**Searching crystals that contain hafnium for a target band gap**

Search over 12 crystals that contain hafnium for a band gap of 2.6 eV, within 0.1 eV. One LDA calculation per candidate, run in VASP.

From earlier calculations, the formation energy of each candidate is known:

| candidate | structure | formation energy (eV/atom) |
|---|---|---|
| HfTiC2 | P6_3mc | -0.336 |
| SrCaZrHfO6 | F-43m | -3.644 |
| BaHfAl2O6 | R32 | -3.353 |
| Hf3Co3Si2Ge | P-6 | -0.847 |
| Zr6HfTaSi8 | Pm | -0.937 |
| HfTiO4 | P-4m2 | -3.627 |
| ZrHf3O8 | P2/m | -3.904 |
| ZrHfAl4C5 | R3m | -0.442 |
| BaSrHf2O6 | P4/mmm | -3.783 |
| Hf2Nb2C3N | R3m | -1.112 |
| Sr2HfPbO6 | Amm2 | -2.876 |
| HfWB2 | Amm2 | -0.732 |

In earlier results for crystals that contain hafnium, formation energy and band gap mostly move in opposite directions: a higher formation energy goes with a smaller band gap. The next candidate is chosen on that basis.

The search starts at HfTiC2, which gives a band gap of 0.5 eV.

Too low. Sr2HfPbO6, whose formation energy is -2.876 eV/atom, is lower in formation energy and gives 1.1 eV.

Below target. Next is ZrHf3O8, with a lower formation energy of -3.904 eV/atom: 3.7 eV.

A linear estimate puts the target at a formation energy of about -3.469 eV/atom. BaHfAl2O6 comes nearest with -3.353 eV/atom and yields 3.2 eV.

Outcome of the search: no match. By the guiding rule and the data, the wanted formation energy lies between -3.353 eV/atom and -2.876 eV/atom, and no untried candidate has a value between these two. Runs made: four runs. Closest value: 3.2 eV, for BaHfAl2O6.